At which biaxial strain in the (001) plane does the strain normal to the plane of NiCu4 (C2/m) reach -3.088 %, within 0.300 %? This is answered here by calculations with EAM in LAMMPS 22 Jul 2025. For reference, the available settings are -3, -1.5, +1.5 and +3 %, and no others.

A first run is made at +1.5 %. The result is -1.529 %.

So far the result is too high, and a crystal that is stretched in a plane usually gets thinner across it. The search therefore continues with +3 %, and the value becomes -2.968 %. This lies within the tolerance, so the search ends after two runs.